The question here is which of 11 crystals of three elements has a volume per atom of 23.4 Å³, within 0.6 Å³. The volume per atom is calculated with PBE+D3(BJ) in VASP 6.6.1, one candidate at a time. For all candidates the mean atomic mass is already known. It is listed here.

```
candidate          mean atomic mass (u)
W2S3O3 (Cmm2)                      64.0
YNbSe4 (P-6m2)                     82.9
HgPbSe2 (P-6m2)                   141.4
Cu2Sb2Te5 (P-3m1)                 112.1
V2TeSe3 (P3m1)                     77.7
YBiTe3 (R3m)                      136.1
TiNiCl6 (R3)                       39.9
Be2AsI (P3m1)                      55.0
YBiI6 (R3)                        132.4
CuBiH4 (Cmmm)                      46.1
YAuS2 (P3m1)                       87.5
```

For crystals of three elements, earlier results suggest that a higher mean atomic mass usually comes with a larger volume per atom, and the search follows this. The first candidate is CuBiH4, whose volume per atom comes out at 11.0 Å³. Too low. Moving to a higher mean atomic mass, the search takes Cu2Sb2Te5, at 112.1 u, which returns 25.5 Å³. Since the result exceeds the target, the next choice is YAuS2, whose mean atomic mass of 87.5 u is lower. It yields 23.6 Å³. The search therefore ends with this crystal.